## Which of the crystals of four elements meets a set band gap

This search looked for a band gap of 1.08 eV, within 0.10 eV, among 15 crystals of four elements. The band gap was computed candidate by candidate with PBE+D3(BJ) in CP2K. Structure relaxation had been done earlier with PBE. For all candidates, the mean atomic mass was known beforehand:

```
candidate     structure  mean atomic mass (u)
La2Tl2Sb2O         Imm2                135.16
MgZn2CdTe4           Cm                 97.23
Cd2Hg2SeS3         P3m1                100.14
SrCa2MgSn2       Pmn2_1                 71.58
Cs2Zn3N2O        P6/mmm                 63.25
LiAlSi2O6          C2/c                 18.61
Na2La2Sb2O         Imm2                 83.33
BaCdSbF          P4/nmm                 97.62
Li2ZnCdP2         P-4m2                 42.27
Al2Ga3InN6         P3m1                 38.50
Al3Ga2As3P2          Cm                 50.71
GaCuSeS      I2_12_12_1                 61.08
Ga2Cd3GeO8           Cm                 48.38
AlGaSbAs             Cm                 73.35
CsLiTeO4            I-4                 47.35
```

The search drew on earlier results for crystals of four elements, in which a higher mean atomic mass mostly coincided with a smaller band gap.

Candidate 1, Cd2Hg2SeS3, gave a band gap of 0.00 eV.

The result lay below the target. The next candidate, Na2La2Sb2O, had a lower mean atomic mass (83.33 u) and gave 0.00 eV.

Too low. A lower mean atomic mass was sought, and GaCuSeS, at 61.08 u, gave 0.19 eV.

Since the value fell short of the target, Li2ZnCdP2 was chosen for its lower mean atomic mass of 42.27 u. Its result was 0.91 eV.

A straight line through the last two results put the target at a mean atomic mass of about 37.83 u. Of the remaining candidates, Al2Ga3InN6 came nearest (38.50 u) and gave 1.09 eV.

The match was found here, after five runs.